Search for a target Debye temperature among crystals that contain indium

Which of 16 crystals that contain indium has a Debye temperature of 159.9 K, within 20.0 K? To answer this, the Debye temperature is computed with MACE-MPA-0, using MACE, for one candidate at a time. From earlier calculations, the mean nearest-neighbour distance is known for every candidate. The values are shown below.

| candidate | structure | mean nearest-neighbour distance (Å) |
|---|---|---|
| Al3GaIn2N6 | Cm | 1.948 |
| In6As5N | P31m | 2.477 |
| Al2Ga3InN6 | P3m1 | 1.947 |
| In4PIO4 | C2/m | 2.287 |
| Cr4InCuS8 | F-43m | 2.399 |
| AlGaIn2Sb4 | P-42m | 2.736 |
| Ba4NbInO8 | C2/m | 2.248 |
| Al5InP4N2 | Pm | 2.127 |
| Be4InAu3 | R3 | 2.434 |
| In2AsP | R3m | 2.614 |
| In4As3P | P-43m | 2.631 |
| In3AuSn | Cm | 3.076 |
| Al2Ga5InAs8 | Cm | 2.488 |
| InTe | Pnnm | 2.875 |
| Eu3In4Pd4 | I-43m | 2.806 |
| AlIn3SbAs2P | Pm | 2.561 |

The choice is guided by earlier results for crystals that contain indium, in which a larger mean nearest-neighbour distance was mostly accompanied by a lower Debye temperature. The search begins with Al5InP4N2, and the calculation gives 469.3 K. The value exceeds the target. The next choice is Eu3In4Pd4, which has a larger mean nearest-neighbour distance of 2.806 Å, and the calculation gives 153.1 K. This is close enough to the target of 159.9 K, and the search among the crystals ends here.